A wanted change in volume per atom for SnO2 (Pa-3), reached by changing the pressure

At which pressure does the change in volume per atom of SnO2 (Pa-3) come to −0.909 %? The tolerance is 0.100 %. Runs are done with rigid-ion Morse in LAMMPS 22 Jul 2025. The choice is limited to 2, 4, 6 and 8 GPa. Runs at other settings are not possible.

At 8 GPa, the first calculation gives −3.173 %.

Run one was at an extreme setting. The value was below the target. Only one direction is left to search. 6 GPa was tried next. Result: −2.432 %.

Drawing a straight line through the two latest runs points to about 1.9 GPa. So the next run is at 2 GPa, which gives −0.848 %.

This is close enough. The search is complete after three runs.